The task is to find the strain along [100] under uniaxial stress at which W2Mo2Te5S3 (Pm) has a uniaxial stress of -1.51 GPa, to within 0.20 GPa. I use PET-MAD-S 1.6+D3(BJ) in UPET for the runs. Runs are possible at -1.5, -0.75, +0.75 and +1.5 %, and at no settings outside this list.

My first run is at -0.75 % and gives -0.95 GPa. The value so far is too high. Since more stretching needs more tensile stress, I moved to -1.5 %, which gave -1.90 GPa. This search found no setting within the tolerance. The target, -1.51 GPa, lies between the results of the neighbours -1.5 % and -0.75 %. I keep -1.5 % as the closest, with -1.90 GPa, and a linear estimate between the two gives about -1.19 %.